For CuScO2 (P6_3/mmc), we look for the uniaxial strain along z that gives an energy above the undeformed crystal of 13 meV/atom within 1 meV/atom, using PBEsol calculations in the unnamed plane-wave code. The setup permits runs at +0.75, +1.5, +2.25 and +3 %. No intermediate or further settings enter the calculation.

Starting at +1.5 %, we find 3 meV/atom.

So far the value is too low. We know that the energy rises as the crystal is deformed further. The next run therefore uses +3 % and returns 13 meV/atom.

The result meets the target of 13 meV/atom within the tolerance, so the search stops here.